Using VASP 6.6.1 with r2SCAN, we search for the strain along [0001] under uniaxial stress at which the mean nearest-neighbour distance of SiC (P6_3mc) equals 1.869 Å to within 0.001 Å. Calculations can be run only at the settings -1.5, 0, +1.5 and +3 %.

Our starting point is +3 %. There the result is 1.891 Å.

The result is too high. Physics helps with the next choice here: stretching a crystal usually moves its atoms apart. Following this, we move to 0 %, which gives 1.884 Å.

The direction was right, but the target is not yet reached. Going on to -1.5 %, we obtain 1.869 Å.

With this, the target of 1.869 Å is met within the tolerance, and we stop.